We are looking for a crystal among 10 crystals that contain tungsten whose density of states near the Fermi level is 0.347 states/eV per atom, give or take 0.020 states/eV per atom. Each candidate is calculated separately with r2SCAN in VASP. Each candidate comes with a known mean atomic mass, listed below.

| candidate | structure | mean atomic mass (u) |
|---|---|---|
| W3Mo5 | Cmm2 | 128.9 |
| TaW3 | Cu3Au type | 183.1 |
| WN | rock salt | 98.9 |
| TaW2Mo2 | C2/m | 148.1 |
| TiNbWC2 | R3m | 69.7 |
| ScHfW2Mo2 | Imm2 | 130.5 |
| ZrHf2WC4 | C2/m | 85.0 |
| CoNi2W2Si4 | P3m1 | 72.9 |
| TiTa2WSi4 | Pmm2 | 88.2 |
| ZrWGe2 | P-6m2 | 105.1 |

We can use a trend from earlier results here. For crystals that contain tungsten, those with a higher mean atomic mass mostly also have a higher density of states near the Fermi level.

1. First we calculate TaW2Mo2 and get 0.410 states/eV per atom.
2. Too high. We pick W3Mo5, whose mean atomic mass is lower at 128.9 u, and obtain 0.534 states/eV per atom.
3. The result for W3Mo5 breaks the rule of thumb, a reminder that the mean atomic mass is not the only factor. The search continues. Since the result is too high, the next candidate should have a lower mean atomic mass. We take ZrWGe2 (105.1 u) and get 0.854 states/eV per atom.
4. The result for ZrWGe2 breaks the rule of thumb, a reminder that the mean atomic mass is not the only factor. The search continues. To bring the result down, we choose TiNbWC2, whose mean atomic mass of 69.7 u is lower. Its result is 0.343 states/eV per atom.

This crystal meets the target of 0.347 states/eV per atom within the tolerance, so we stop after four runs.